Using GPAW with HSE06@PBE, we look for the biaxial strain in its plane at which the minimum direct gap of SiSnSe2S2 (single layer) comes to 1.294 eV, to within 0.007 eV. All crystal structures had been relaxed with r2SCAN before these calculations. Runs are possible only at 0, +1.5, +3 and +6 %.

The search begins at +1.5 %, with a result of 1.399 eV.

Since the value is too high and a single run cannot tell the direction, +6 % is tried next, giving 1.298 eV.

The target of 1.294 eV is met within the tolerance, and the search is complete after two runs.